We search 11 crystals that contain carbon for one with a maximum zone-centre phonon frequency without LO shift of 1389 cm⁻¹, give or take 20 cm⁻¹, running PBEsol in the unnamed code for one candidate at a time. Below, the table gives each candidate with its mean nearest-neighbour distance from earlier calculations.

```
candidate          mean nearest-neighbour distance (Å)
Nb2GaC (P6_3/mmc)                               2.3290
Zr3NbC2N2 (R-3m)                                2.2647
ZrMo2CN2 (P3m1)                                 2.1587
W2SiC (Pmm2)                                    2.2750
HfTaWC3 (Imm2)                                  2.2074
Mn2FeP6C6 (P-31m)                               1.7110
Si3CO8 (C2)                                     1.5217
TiV2C2 (R-3m)                                   2.0234
NbVC (P3m1)                                     2.0761
TiNbCN (P4mm)                                   2.1531
Nb2GeC (P6_3/mmc)                               2.3209
```

Within crystals that contain carbon, earlier results show that a larger mean nearest-neighbour distance mostly means a lower maximum zone-centre phonon frequency without LO shift. The search relies on this rule for these crystals only.

Starting candidate Zr3NbC2N2. Result: 643 cm⁻¹. The result lies below the target. Next is Mn2FeP6C6, whose mean nearest-neighbour distance is smaller (1.7110 Å), and it yields 1396 cm⁻¹. That settles it. This crystal is the one sought, found after two runs.